Among 10 crystals of three elements, the aim is a maximum zone-centre phonon frequency without LO shift of 1164.10 cm⁻¹ (tolerance 20.00 cm⁻¹). Candidates are calculated one by one using SevenNet-0+D3(BJ) in SevenNet 0.13.0.

Previous calculations provide the following values of volume per atom for the candidates:

```
candidate         structure  volume per atom (Å³)
Mg2Sn3O5                R3m                15.430
WTeSe                 P-3m1                22.445
Al4BiSb3              P-4m2                29.899
In2SeS                  R3m                28.152
MgB2F8                P-3m1                11.712
CdCS3                  R-3c                19.765
CsSrI3     cubic perovskite                51.596
Mg5SeS4                Imm2                22.923
CaPbF4               P4/nmm                15.639
Al2SbAs                Pmm2                25.629
```

Prior data on crystals of three elements link a larger volume per atom with a lower maximum zone-centre phonon frequency without LO shift in most cases. This relation directs the search. For Mg5SeS4, the first candidate, the maximum zone-centre phonon frequency without LO shift comes out as 352.28 cm⁻¹. The result falls short of the target. We turn to MgB2F8, whose volume per atom is smaller at 11.712 Å³, and obtain 1170.79 cm⁻¹. With the target of 1164.10 cm⁻¹ met, this crystal is the one sought, found after two runs.